# Candidate search for a given ionisation energy among films that contain phosphorus

Which of 14 films that contain phosphorus has an ionisation energy of 4.991 eV, within 0.060 eV? The ionisation energy is calculated with PBEsol in the unnamed plane-wave code for one candidate at a time.

For each candidate, the band gap is already available from earlier calculations. Values are listed below.

<table>
<tr><th>candidate</th><th>crystal structure</th><th>film</th><th>band gap (eV)</th></tr>
<tr><td>AlGaAsP(010)</td><td>Cm</td><td>11.8 Å</td><td>0.958</td></tr>
<tr><td>AlInP2(11-20)</td><td>P3m1</td><td>14.0 Å</td><td>1.223</td></tr>
<tr><td>RuPSe(010)</td><td>P2_1/c</td><td>5.9 Å</td><td>0.227</td></tr>
<tr><td>CdPbAsP(010)</td><td>Cc</td><td>4.3 Å</td><td>0.805</td></tr>
<tr><td>Ga2PN(11-20)</td><td>P3m1</td><td>5.3 Å</td><td>1.010</td></tr>
<tr><td>CaCuP(11-20)</td><td>P6_3/mmc</td><td>4.0 Å</td><td>0.937</td></tr>
<tr><td>InBP2(11-20)</td><td>R3m</td><td>5.4 Å</td><td>0.198</td></tr>
<tr><td>NaPN2(110)</td><td>I-42d</td><td>8.8 Å</td><td>2.942</td></tr>
<tr><td>Ga3Bi2P(100)</td><td>Imm2</td><td>4.2 Å</td><td>0.969</td></tr>
<tr><td>Ga2In3As2P3(11-20)</td><td>R3m</td><td>4.1 Å</td><td>1.655</td></tr>
<tr><td>AsP(11-20)</td><td>R3m</td><td>9.1 Å</td><td>0.151</td></tr>
<tr><td>Ga2In3As3P2(11-20)</td><td>R3m</td><td>4.1 Å</td><td>1.597</td></tr>
<tr><td>Sr2Au2AsP(11-20)</td><td>P-6m2</td><td>4.4 Å</td><td>0.718</td></tr>
<tr><td>Al2InAsP2(11-20)</td><td>P3m1</td><td>8.0 Å</td><td>1.268</td></tr>
</table>

For films that contain phosphorus, earlier results indicate that band gaps and ionisation energies mostly rise together. Candidates are chosen accordingly.

AlInP2(11-20) is calculated first: 5.336 eV. Too high. Next is CdPbAsP(010), with the smaller band gap of 0.805 eV, giving 5.171 eV. The last two results, joined by a straight line, place the target near a band gap of 0.349 eV. RuPSe(010), with 0.227 eV, is closest of those left. Result: 4.947 eV. This crystal is the one sought. Search complete.